Matching a wanted elastic constant C11 within a set of crystals that contain nitrogen

We look for an elastic constant C11 of 106 GPa, within 20 GPa, among 10 crystals that contain nitrogen. Each candidate is calculated separately. The method is MACE-MPA-0, the program MACE 0.3.16.

For each candidate, earlier calculations provide the formation energy. The following table collects them.

```
candidate  structure  formation energy (eV/atom)
NbMoN           P3m1                     -0.4969
GaBPN           P3m1                     -0.3080
CrMoN         P4/nmm                     -0.3115
Au3N       ReO3 type                      0.8014
Hf2TaC2N       P-3m1                     -1.2161
B5As2P2N         R3m                     -0.0862
LuSc2N3        P-3m1                     -1.9382
HfTi2CN2       P-3m1                     -1.5193
RbMgScN2       P-4m2                     -0.7953
Ga3AlN4         P3m1                     -0.7635
```

We choose the next candidate with a rule from earlier results. For crystals that contain nitrogen, the elastic constant C11 is mostly lower when the formation energy is higher. We start with Hf2TaC2N. The result is 577 GPa. This is too high. So we pick a crystal with a higher formation energy: B5As2P2N, with -0.0862 eV/atom. It gives 208 GPa. This lies above the target. So we move to a higher formation energy. Au3N has 0.8014 eV/atom and gives 108 GPa. This is the crystal we want. It took three runs to find it.